Among 11 crystals of space group Cm, we seek one whose effective hole mass is 0.281 mₑ, within 0.060 mₑ. Calculations with PBE in VASP 6.6.1 check the candidates one at a time.

Past calculations have worked out the band gap for each of these crystals. The table below collects them.

\begin{tabular}{lr}
\hline
candidate & band gap (eV) \\
\hline
Na4SiGeO6 & 3.271 \\
Cd5HgS6 & 0.738 \\
Mg3Hg3SeS5 & 0.663 \\
Al2B4P5N & 0.952 \\
Mg3Cd3Te5Se & 1.340 \\
Y2ScBN4 & 1.599 \\
Pt2Sn2SeS7 & 0.738 \\
Mg2Zn2Cd2S5O & 1.294 \\
Al4In3As6P & 0.753 \\
Al2Ga5InN8 & 1.627 \\
MgZn6O7 & 0.918 \\
\hline
\end{tabular}

The choice follows a trend seen in earlier results for crystals of space group Cm. In these crystals, the effective hole mass mostly rises with the band gap. A larger band gap usually means a larger effective hole mass.

The first candidate is Pt2Sn2SeS7. Its effective hole mass comes out at 0.754 mₑ. To bring the value down, we need a smaller band gap. Mg3Hg3SeS5 has 0.663 eV and gives 0.266 mₑ. So the search has found its crystal. It took two runs.